My aim in this section is to find the share of Te replaced by Se at which WTe2 (single layer) attains a band gap of 1.55 eV, to within 0.02 eV. The calculations were done with PBEsol, using VASP. The available data are limited to the settings 0, 37.5, 62.5, 87.5 and 100 %.

At 62.5 %, the starting point, the result is 1.44 eV. Being below the target, this result calls for a second run to establish the direction. At 100 % I obtain 1.67 eV. A straight line through the last two runs reaches the target at about 80 %. The nearest available setting is 87.5 %, and there I obtain 1.55 eV. This meets the target of 1.55 eV within the tolerance, which concludes the search.